The task is to find which of 13 crystals of space group Pmmn has a maximum zone-centre phonon frequency without LO shift of 347.4 cm⁻¹, to within 30.0 cm⁻¹. We work through the candidates one by one. The calculations use PBE in VASP.

Earlier calculations give the volume per atom for each candidate. They are listed in the table below.

```
candidate  volume per atom (Å³)
SnPbTeS                  29.873
NiPd                     13.285
AlCu                     13.708
Ta2O5                    14.169
Ge2SeS                   22.550
HfTiN2                   10.691
ScBO3                    10.752
TiAgPd2                  15.784
CoSi                     11.238
MgZnO2                    9.899
CuAg2Sn                  17.903
AgSn                     22.571
NiSi                     11.708
```

I used a trend from earlier results for crystals of space group Pmmn. In these, a larger volume per atom mostly comes with a lower maximum zone-centre phonon frequency without LO shift.

The first candidate is MgZnO2. Its maximum zone-centre phonon frequency without LO shift comes out as 593.0 cm⁻¹.

Since the result is too high, we look for a larger volume per atom. AlCu has 13.708 Å³. Its result is 332.7 cm⁻¹.

This is within the tolerance of the target. So this is the crystal we were looking for.